Using PBEsol in GPAW 26.7.0, we search for the pressure that gives HfMoO5 (C2) a band gap of 1.885 eV, within 0.006 eV. The choice is limited to 0, 2, 4 and 8 GPa, because runs were possible only at these settings.

The first run, at 2 GPa, gives 1.917 eV. Too high so far, and with only one run the direction is not known. A second run at 0 GPa gives 1.886 eV. This result, 1.886 eV at 0 GPa, lies close enough to 1.885 eV, and the search stops here.